We want the strain along [110] under uniaxial stress that brings the minimum direct gap of ZrHfN2F2 (P-4m2) to 3.355 eV, give or take 0.010 eV. Calculations with PBEsol, run in VASP 6.6.1, are used to find it. Runs can only be done at 0, +1, +2 and +3 %. Nothing in between is available.

We begin at +2 %, which gives 3.486 eV.

As the value is too high and a single run gives no direction, the next run is at +1 %. It comes out at 3.610 eV.

By a linear estimate the target sits at about +3.1 %, so the next run is at the nearest available setting, +3 %. Result: 3.354 eV.

That is near enough to 3.355 eV. Search finished after three runs.

Full list of runs, earliest at the top:

| strain (%) | minimum direct gap (eV) |
|---|---|
| 2 | 3.486 |
| 1 | 3.610 |
| 3 | 3.354 |